I ask at which pressure the net spin moment per atom of BaMnSbF (P4/nmm) reaches 0.80 μB, within 0.01 μB, and answer this with PBEsol calculations in GPAW. Only the settings 0, 1.5, 3 and 4.5 GPa could be computed, so the answer has to be chosen from among them.

A first calculation at 1.5 GPa results in 0.85 μB. The value lies above the target. With only one point I cannot tell the direction, so I try 4.5 GPa next and obtain 0.75 μB. The last two runs, joined by a straight line, put the target at roughly 3.0 GPa. At 3 GPa, the nearest available setting, I find 0.80 μB. This is close enough to 0.80 μB to meet the tolerance, and I stopped there.